We want the density of InAu4Bi (R3) to be 14.656 g/cm³, within 0.008 g/cm³, and vary the strain along [0001] under uniaxial stress to get there. The calculations use PET-MAD-S 1.6 in UPET 0.3.1. Only the following settings can be run: -3, -1.5, 0, +1.5 and +3 %.

At 0 % the result is 14.712 g/cm³. So far the result is too high. From physics we know that stretching a crystal usually lowers its density. Following that, the next run is at +3 %, which gives 14.594 g/cm³.

Drawing a straight line through the last two points puts the target near +1.4 %. We run at +1.5 %, the closest setting, and get 14.661 g/cm³. With this, the target 14.656 g/cm³ is met within the tolerance. The search is complete.